We want to find, among 11 crystals that contain nitrogen, a crystal whose band gap is 1.53 eV, allowing 0.10 eV. The band gap is calculated for one candidate after another with PBE in ABINIT 10.8.3. Before these calculations, the structures had been relaxed with a different method, LDA.

The following table shows the mean atomic mass, which is known for every candidate.

\begin{tabular}{lrr}
\hline
candidate & structure & mean atomic mass (u) \\
\hline
AlN & wurtzite & 20 \\
TaNbN2 & Pmm2 & 75 \\
ScInN2 & P3m1 & 47 \\
Hf3Ge3N8 & C2 & 62 \\
Ga5InSbN5 & P3m1 & 55 \\
Ga3AsPN & P3m1 & 55 \\
HfSi2Ge3N8 & C2 & 40 \\
Al3BN4 & P-43m & 18 \\
Zr5SiN8 & I-4 & 43 \\
ZrWSiN & R3m & 79 \\
TaWCN & P3m1 & 98 \\
\hline
\end{tabular}

Among crystals that contain nitrogen, a higher mean atomic mass has mostly gone with a smaller band gap in earlier results. We use this to decide which candidate to try.

For TaWCN, the first candidate, the band gap is 0.00 eV. That is too low, so we turn to a crystal with a lower mean atomic mass: ZrWSiN, whose mean atomic mass is 79 u. It gives 0.00 eV. The result falls short of the target. Next comes Ga5InSbN5, with a lower mean atomic mass of 55 u, and it gives 0.00 eV. Since the value is too low, we pick a candidate with a lower mean atomic mass. That is HfSi2Ge3N8, at 40 u, which yields 1.99 eV. If we draw a straight line through the last two results, the target falls at a mean atomic mass of roughly 43 u. The closest candidate left is Zr5SiN8, at 43 u, which yields 1.57 eV. This is the crystal we were looking for, and the search ends here.